Crystals that contain nitrogen: selection by transverse speed of sound

Among 12 crystals that contain nitrogen, a crystal is sought whose transverse speed of sound equals 4.6 km/s, within 0.1 km/s. Each candidate is calculated in turn with PBEsol in the unnamed code.

The following table lists the volume per atom of each candidate, known from earlier calculations.

```
candidate   structure  volume per atom (Å³)
GaIn2As2N       I-4m2                 21.58
ScInN2         P4/mmm                 11.90
Sc4InN5          R-3m                 11.43
ZrHf2C2N        P-3m1                 12.16
NbVN2            Pmm2                  9.55
HfNb2VN4        P-6m2                 10.17
MoN          P6_3/mmc                  9.81
YScIn2N4         R-3m                 12.61
HfTi2NbN4      P4/mmm                 10.23
HfNb2Mo3N6      P-62m                 10.41
TaNbN2           Pmma                 10.44
La2TaN3O         Immm                 14.58
```

Among crystals that contain nitrogen, a larger volume per atom has mostly gone with a lower transverse speed of sound in earlier results. The choice of candidate follows this.

For the first candidate, ZrHf2C2N, the transverse speed of sound comes out as 4.2 km/s. Because the last result is too low, TaNbN2 is chosen next for its smaller volume per atom, 10.44 Å³. It yields 4.3 km/s. Since the result falls short of the target, the next candidate is NbVN2, with a smaller volume per atom of 9.55 Å³. Its result is 5.7 km/s. A straight line through the last two results places the target at a volume per atom of about 10.25 Å³. Of the remaining candidates, HfTi2NbN4 comes closest (10.23 Å³), and it gives 4.6 km/s. With this value inside the tolerance, the search is complete after four runs.